This section seeks, among 11 crystals that contain hafnium, one whose minimum direct gap is 4.363 eV within 0.100 eV. Each candidate is calculated in turn with PBE in Quantum ESPRESSO.

Values of the formation energy, known from earlier calculations, are collected below for all candidates.

```
candidate	formation energy (eV/atom)
Zr3HfO8 (P-42m)	-3.421
HfSnO4 (P-4m2)	-2.464
Zr3HfS8 (P-43m)	-1.358
Zr3HfS8 (P-4m2)	-1.347
Sr2HfPbO6 (P4/m)	-2.512
Sr2HfPbO6 (Fm-3m)	-2.472
Zr3HfO8 (Pmm2)	-3.418
HfSi2SnO8 (Immm)	-2.392
Hf2Sn3O10 (R-3m)	-2.149
La4Hf3O12 (R-3)	-3.507
BaHfS3 (P6_3/mmc)	-1.815
```

The choice of the next candidate draws on earlier results for crystals that contain hafnium: there, a higher formation energy mostly accompanies a smaller minimum direct gap.

For HfSi2SnO8, the first candidate, the minimum direct gap comes out as 2.302 eV. To bring the value up, the next candidate is La4Hf3O12, whose formation energy is lower at -3.507 eV/atom. The result is 4.396 eV. This crystal is therefore the one that was sought.